Among 10 crystals of space group P4_2/nmc, we want one with a band gap of 3.83 eV, accepting a deviation of up to 0.20 eV. The candidates are run one by one with PBE in the unnamed code.

For each candidate, the volume per atom is known from previous calculations, as listed below.

```
candidate  volume per atom (Å³)
Bi2Te                     37.41
HfO2                      11.40
BiBr2                     39.94
ZrN2                      11.32
CO2                        9.14
ZrO2                      11.55
Rb2H                      53.51
TeO4                      10.98
SnSe2                     36.62
TiO2                      10.19
```

For crystals of space group P4_2/nmc, previous results suggest that the volume per atom and the band gap tend to move in opposite directions: a larger volume per atom mostly means a smaller band gap. The search makes use of this.

A first run for BiBr2 yields 0.00 eV. Since the value is too low, we picked CO2, which has a smaller volume per atom of 9.14 Å³. The result is 3.93 eV. This crystal meets the target within the tolerance, so no further candidates were needed after two runs.